At what number of layers does the minimum direct gap of SnSe2 (P6_3mc) come to 0.65 eV, within 0.02 eV? To answer this, we ran calculations with PBE+D3(BJ) in VASP at a sequence of settings. The set of settings we were able to run comprises 1, 2, 3 and 5 layers and nothing else.

A first run at 3 layers yielded 0.76 eV. The result lay too high. To learn which way to move, we ran a second calculation at 2 layers, giving 0.90 eV.

The last step went the wrong way, so we moved to the other side, to 5 layers, which gave 0.64 eV. That is close enough to the target of 0.65 eV, and no further runs were needed.